# Finding the pressure at which SnTeO3 (R3c) reaches a target band gap

Calculations with PBEsol in the unnamed plane-wave code are used to determine the pressure at which the band gap of SnTeO3 (R3c) equals 1.93 eV, within a tolerance of 0.02 eV. Runs are available at -2, -1, 0, 0.3, 0.7, 1.5, 3, 5, 7.5 and 10 GPa and at no other settings.

We begin at 0 GPa and obtain 2.18 eV. This is too high. Since a single run does not show in which direction to proceed, a second run is made at -1 GPa. It gives 2.24 eV.

A straight line through the last two runs reaches the target at about 4.17 GPa. The nearest available setting is 5 GPa, which gives 2.00 eV. A linear estimate from the last two runs places the target near 6.75 GPa. We therefore run at 7.5 GPa, the closest setting available, and obtain 1.93 eV. Since this is within the tolerance, the search is complete.